### Searching point defects in crystals that contain thallium for a given change in volume per atom

Among 12 point defects in crystals that contain thallium we look for a crystal whose change in volume per atom is -2.96 % to within 0.10 %. Each candidate is calculated separately with PBE, using the unnamed code.

Values of distance to the site's neighbours, known from earlier calculations, are as follows for each candidate.

```
candidate	crystal structure	defect	mean distance to neighbours (Å)
TlBiTe2	R-3m	Zn-doped, cell of 28 atoms	3.262
CaTl	CsCl type	12.5% Hf	3.192
Cs2Tl2Cl3F3	R3m	Si-doped, cell of 30 atoms	2.142
In3TlBi3Sb	Amm2	16.7% Zn	2.932
Mn2GaTlCo4	R-3m	Fe-doped, cell of 32 atoms	2.718
AlTlAsP	R3m	Sn-doped, cell of 32 atoms	2.602
Li3TlTe3	Pm-3m	Sn-doped, cell of 56 atoms	2.919
InTlP2	Cm	5.56% Ge, −2% biaxial strain in the (11-20) plane	2.630
Tl3AsSe3	R3m	Zn-doped, cell of 28 atoms	2.427
Y3ZnTlP4	P-43m	Hg-doped, cell of 36 atoms	2.997
Tl6BiSb5	P-4m2	Ti-doped, cell of 24 atoms	2.706
InTlP2S7	C2	16.7% Ge	2.246
```

For point defects in crystals that contain thallium, earlier results suggest that a larger distance to the site's neighbours usually comes with a smaller change in volume per atom, so the choice follows that trend. We start with InTlP2S7 with 16.7% Ge, which gives 0.18 %. The value is too high. Moving to a larger distance to the site's neighbours, we calculate Sn-doped Li3TlTe3, whose distance to the site's neighbours is 2.919 Å, and obtain -0.12 %. Since the value exceeds the target, we turn to a crystal with a larger distance to the site's neighbours, Zn-doped TlBiTe2 (3.262 Å). Its result is -2.92 %. The search ends here after three runs: this crystal meets the target.